One of 9 crystals that contain iodine is wanted with a band gap of 2.4 eV, within 0.1 eV. Candidates are calculated one at a time with PBEsol, using FLEUR. Before these calculations, the crystal structures had been relaxed with a different method, r2SCAN.

The table below lists the mean atomic mass of each candidate, which is already known.

```json
[
  {"candidate": "Li3ICl2", "structure": "I4/mmm", "mean atomic mass (u)": 36.44},
  {"candidate": "TlGeI3", "structure": "R3m", "mean atomic mass (u)": 131.54},
  {"candidate": "LaI3", "structure": "Fm-3m", "mean atomic mass (u)": 129.90},
  {"candidate": "RbPbI2Br", "structure": "Pmmm", "mean atomic mass (u)": 125.27},
  {"candidate": "LaI", "structure": "NiAs type", "mean atomic mass (u)": 132.91},
  {"candidate": "TlI", "structure": "Cmcm", "mean atomic mass (u)": 165.64},
  {"candidate": "CsPbIF2", "structure": "P4/mmm", "mean atomic mass (u)": 101.00},
  {"candidate": "Ca3H2I4", "structure": "I4/mmm", "mean atomic mass (u)": 69.98},
  {"candidate": "CsSnIBr2", "structure": "P4/mmm", "mean atomic mass (u)": 107.67}
]
```

The choice is guided by a trend seen in earlier results for crystals that contain iodine: those with a higher mean atomic mass mostly have a smaller band gap. The calculation begins with RbPbI2Br and returns 2.1 eV. Being too low, the result points towards a lower mean atomic mass, so CsSnIBr2 is tried next. Its mean atomic mass is 107.67 u, and it yields 0.3 eV. Against expectation, CsSnIBr2 takes the value away from the target. The mean atomic mass alone cannot decide the matter, and the search goes on. Since the value is below the target, the search moves to a crystal with a lower mean atomic mass, namely Li3ICl2 (36.44 u), which gives 4.4 eV. On a linear estimate from the last two results, the target lies at a mean atomic mass near 71.19 u. Ca3H2I4, with 69.98 u, is the closest of the remaining crystals and gives 2.4 eV. This result is close enough to the target of 2.4 eV, which makes this crystal the one sought.